We look for a crystal with a maximum gap near the Fermi level of 2.680 eV within 0.100 eV among 12 point defects in crystals that contain zinc. Each candidate gets its own r2SCAN calculation in VASP.

For each candidate, the table gives the distance to the site's neighbours known from earlier calculations.

| candidate | crystal structure | defect | mean distance to neighbours (Å) |
|---|---|---|---|
| Zn3Cd3SeS5 | Cm | Al-doped, cell of 24 atoms | 2.36 |
| Zn2SeS | P3m1 | 8.33% Sb | 2.55 |
| Cu2ZnSnSe4 | I-4 | Cr-doped, cell of 32 atoms | 2.53 |
| ZnWO4 | P2/c | Hf-doped, cell of 24 atoms | 2.08 |
| HgZnTe2 | I-42d | Bi-doped, cell of 32 atoms | 2.76 |
| ZrZnF6 | Fm-3m | 4.17% O | 2.02 |
| Cu2ZnSnS4 | I-42m | Cd-doped, cell of 32 atoms | 2.52 |
| ZnGaPS | R3m | N-doped, cell of 28 atoms | 1.97 |
| Mg3ZnO4 | P3m1 | Ga-doped, cell of 32 atoms | 1.91 |
| MgZn2O3 | R3 | In-doped, cell of 24 atoms | 2.12 |
| ZnAl2O4 | spinel | Ge-doped, cell of 28 atoms | 2.05 |
| ZnGeO3 | R3c | 25% Bi | 2.31 |

For point defects in crystals that contain zinc, earlier results link a larger distance to the site's neighbours mostly to a smaller maximum gap near the Fermi level. We pick candidates with this in mind.

Al-doped Zn3Cd3SeS5 comes first. Its maximum gap near the Fermi level is 1.519 eV. The value lies below the target, so the next candidate has a smaller distance to the site's neighbours: In-doped MgZn2O3 at 2.12 Å, giving 1.470 eV. With In-doped MgZn2O3, the value moves the wrong way, which shows that the distance to the site's neighbours is not the only factor. We keep searching. Since the value is too low, we choose Ga-doped Mg3ZnO4, with a smaller distance to the site's neighbours of 1.91 Å, and obtain 2.741 eV. This meets the target 2.680 eV, so this crystal is the one we look for. The search ends after three runs.